Screening crystals of three elements by density

Task: among 12 crystals of three elements, find one with a density of 12.8 g/cm³, within 0.4 g/cm³. Each candidate is calculated separately with r2SCAN in GPAW 26.7.0.

The following table gives the mean atomic mass, which is known in advance for all candidates:

```
candidate  structure  mean atomic mass (u)
MgCdS2          R-3m                 50.21
Al5BAs6         P3m1                 49.60
BaZrAl8         C2/m                 44.44
Ta2NbSb         Ama2                144.14
AlInAs2          R3m                 72.91
TiAl2Ru3      P4/mmm                 67.51
NiPtSi4         R-3m                 61.02
Cs2GeH6        Fm-3m                 38.28
V3Al2N        P4_132                 36.80
Mg2SeS         P-4m2                 39.91
NiPtGe        Pmn2_1                108.80
CaZrO3          P4mm                 35.86
```

Earlier results for crystals of three elements show that those with a higher mean atomic mass mostly have a higher density, and this guides the choice. We start with Mg2SeS. Its density comes out as 2.7 g/cm³. Since the result is too low, we pick a crystal with a higher mean atomic mass, namely NiPtGe (108.80 u), and get 12.8 g/cm³. This crystal matches the target of 12.8 g/cm³ within the tolerance, so it is the one we were looking for.